### Setting the biaxial strain in the (001) plane to reach a chosen mean nearest-neighbour distance in Ir2Si2Ge (I4/mmm)

We want to find the biaxial strain in the (001) plane at which the mean nearest-neighbour distance of Ir2Si2Ge (I4/mmm) reaches 2.5080 Å, within 0.0003 Å. We answer this with calculations using PBEsol in the unnamed plane-wave code. Only the following settings are possible for the runs: 0, +0.75, +1.5 and +2.25 %.

The first result, at +1.5 %, is 2.5071 Å.

It is known that stretching a crystal usually moves its atoms apart. The current value is too low, so the next setting was +2.25 %. This run gave 2.5079 Å. That is close enough to the target of 2.5080 Å. The search stops here.